## Share of Se replaced by S required for a given bulk modulus in HgSe (wurtzite)

At what share of Se replaced by S does the bulk modulus of HgSe (wurtzite) come to 51.94 GPa, within 0.30 GPa? Calculations with r2SCAN in the unnamed plane-wave code answer this. Results are available solely for 0, 25, 50, 75 and 100 %.

The first run, at 100 %, gives 58.15 GPa. With the first run at the end of the range already too high, the remaining candidates lie on one side. Of these, 50 % comes next and gives 52.76 GPa. Going further in the same direction, the run at 0 % gives 49.73 GPa. A linear estimate places the target at about 36 %. The run at the nearest setting, 25 %, yields 51.25 GPa. The target of 51.94 GPa lies between the results for the adjacent settings 25 % and 50 %, neither of which is within the tolerance. The search therefore ends without a match. The nearest result, 51.25 GPa, belongs to 25 %, and linear interpolation places the target at about 36 %.